# Which of the films with (110) faces has the wanted electron affinity

The question is which of 11 films with (110) faces reaches an electron affinity of 3.98 eV within 0.10 eV. Each candidate gets its own PBE0@PBE calculation in GPAW. The crystal structures were relaxed beforehand with LDA, not with the method used here.

From earlier calculations I already have the band gap for every candidate, listed below.

| candidate | crystal structure | film | band gap (eV) |
|---|---|---|---|
| GaN(110) | zinc blende | 7.9 Å | 3.6 |
| In5Sb3P2(110) | – | 11 Å, P at the surface | 1.4 |
| BaS(110) | rock salt | 13.3 Å | 3.5 |
| ZnGeAs2(110) | I-42d | 7.9 Å | 1.6 |
| CsRb2Cl3(110) | – | 8 Å, Rb at the surface | 6.3 |
| CsTl2Cl3(110) | – | 8 Å, Tl at the surface | 4.1 |
| Si4SO7(110) | – | 12 Å, S at the surface | 5.2 |
| In2SbAs(110) | – | 9 Å, As at the surface | 1.8 |
| In5Bi2Sb3(110) | – | 11 Å, Bi at the surface | 1.7 |
| SiC(110) | zinc blende | 6.1 Å, H-capped | 4.1 |
| GaSb(110) | zinc blende | 17.1 Å | 1.7 |

Among films with (110) faces, a larger band gap has mostly gone with a smaller electron affinity in earlier results, so I let that guide which candidate to try.

I start with CsTl2Cl3(110), which gives 3.18 eV. The value falls short, so the next candidate is GaN(110), with the smaller band gap of 3.6 eV. I get 3.38 eV. The last two results define a straight line that reaches the target at a band gap of about 2.1 eV. Of the candidates not yet calculated, In2SbAs(110) (1.8 eV) is closest, and its result is 3.56 eV. That is too low, so I take a crystal with a smaller band gap: ZnGeAs2(110), with 1.6 eV. It gives 4.03 eV. This is the crystal I was looking for.